The biaxial strain in the (001) plane at which the mean nearest-neighbour distance of Si3Ge5Sn2 (Imm2) reaches 2.4853 Å, within 0.0020 Å, is sought by calculations with PBE in VASP 6.6.1. No settings other than -2, -1, 0, +1 and +2 % were considered in the runs.

Starting at 0 %, a value of 2.4658 Å is obtained. So far the value is too low. +2 % is tried next, since stretching a crystal usually moves its atoms apart. It gives 2.4843 Å. This is within the tolerance, and the search is ended.